For Al3Ga2InP6 (Pm), the question is which biaxial strain in the (010) plane yields a band gap of 2.585 eV, within 0.008 eV. The answer is sought through GLLB-SC calculations performed with GPAW. The geometries were not optimised in these runs but taken from relaxations performed with PBEsol. The runs were restricted to 0, +0.5, +1 and +1.5 %, and no other settings can be evaluated.

At 0 %, the initial calculation yields 2.609 eV. An extreme setting was used for the first run, and the resulting value exceeded the target. The remaining settings all lie on one side of it. Of these, +1 % came next and gave 2.512 eV. As 0 % and +1 % bracket the target, the search continues at +0.5 %, which lies between them. The value there is 2.568 eV. No available setting meets the tolerance. The target of 2.585 eV lies between the results for 0 % and +0.5 %, which are neighbouring settings, yet neither result is close enough. The nearest is +0.5 %, with 2.568 eV. Linear interpolation between the two results reaches the target at about +0.29 %.

Table of all runs, listed in the order of execution:

```
strain (%)	band gap (eV)
0	2.609
1	2.512
0.5	2.568
```